We search among 12 crystals of space group P3m1 for one with a mean nearest-neighbour distance of 2.4760 Å within 0.0400 Å, computing one candidate after the other with rev-vdW-DF2 in VASP. For each candidate, the mean atomic mass is already known:

| candidate | mean atomic mass (u) |
|---|---|
| SiSbI | 92.2 |
| TaReSe2S2 | 98.2 |
| ZrSn3Te3Se5 | 102.1 |
| GaInBiN | 101.9 |
| HfSi3SnC3 | 52.2 |
| WMoSe2S2 | 83.6 |
| AuGe2SbTe5 | 122.4 |
| Ti2Te3S | 85.1 |
| GaInN2 | 53.1 |
| Al3B3PN5 | 17.9 |
| Si2Ge3C3 | 38.8 |
| Ge2SnC | 69.0 |

Earlier results for crystals of space group P3m1 show that those with a higher mean atomic mass mostly have a larger mean nearest-neighbour distance. We use this to guide the choice.

The first candidate is HfSi3SnC3, and its mean nearest-neighbour distance comes out as 2.0497 Å. The result falls short of the target. Next comes Ti2Te3S, whose mean atomic mass is higher at 85.1 u, and it yields 2.6714 Å. A straight line through the last two results places the target at a mean atomic mass of about 74.8 u. Among the remaining candidates, Ge2SnC comes nearest, with 69.0 u, and gives 2.1873 Å. Fitting a straight line to the last two results places the target at a mean atomic mass of about 78.6 u. WMoSe2S2, at 83.6 u, is the closest of those left, and its result is 2.4587 Å. With this the target 2.4760 Å is reached, and this crystal is our answer. The search uses four runs.